**Searching crystals that contain aluminium for a target band gap**

Target: a band gap of 1.003 eV, within 0.090 eV. Candidates: 12 crystals that contain aluminium. I calculate them one by one with PBE, in VASP 6.6.1.

Earlier calculations give the mean nearest-neighbour distance of each candidate:

| candidate | structure | mean nearest-neighbour distance (Å) |
|---|---|---|
| Sc2Ta2Al3GaSi4 | C2 | 2.6778 |
| Al3BiSb2 | I-4m2 | 2.7185 |
| ScAlBi2O6 | Imm2 | 2.0547 |
| Al3Ga4InO12 | P-3m1 | 1.9679 |
| NbAlC2 | P3m1 | 2.0633 |
| Al3InSb4 | R3m | 2.7137 |
| Al7GaN8 | P3m1 | 1.9086 |
| Al4Pb | R-3m | 2.8747 |
| MgAl2C2 | P-3m1 | 2.1113 |
| Al2InN3 | Immm | 2.0592 |
| Mn3AlN | Pm-3m | 2.0399 |
| Al5AuS8 | F-43m | 2.3589 |

For crystals that contain aluminium, I know from earlier results that the band gap is mostly smaller when the mean nearest-neighbour distance is larger. I pick candidates accordingly.

Starting with Al3BiSb2: 0.615 eV. Below target. The next choice is Sc2Ta2Al3GaSi4, with a smaller mean nearest-neighbour distance of 2.6778 Å, giving 0.000 eV. The rule of thumb fails for Sc2Ta2Al3GaSi4: its result moved away from the target. The mean nearest-neighbour distance alone is not enough. I continue. To bring the value up, I chose MgAl2C2, with a smaller mean nearest-neighbour distance of 2.1113 Å, and it gave 1.709 eV. A straight line through the last two results puts the target at a mean nearest-neighbour distance of about 2.3453 Å. Of those left, Al5AuS8 comes nearest, at 2.3589 Å. It gives 1.052 eV. This crystal fits, which ends the search.